Goal: a volume per atom of 16.700 Å³ (tolerance 0.020 Å³) for Si2SnO6 (C222), by adjusting the biaxial strain in the (001) plane. Method: PBEsol in GPAW 26.7.0. The available settings are limited to 0, +1.5, +3 and +4.5 %, and I have no runs at any other value.

I started at 0 % and obtained 16.347 Å³.
At this point the result is too low. I know that stretching a crystal usually gives it more volume, so the next setting to try is +3 %. It gave 16.616 Å³.
From a straight line through the last two runs I expected the target near +3.9 %. The run at +4.5 %, the nearest setting, gave 16.712 Å³.
The result lies within the tolerance of the target, so no further runs are needed.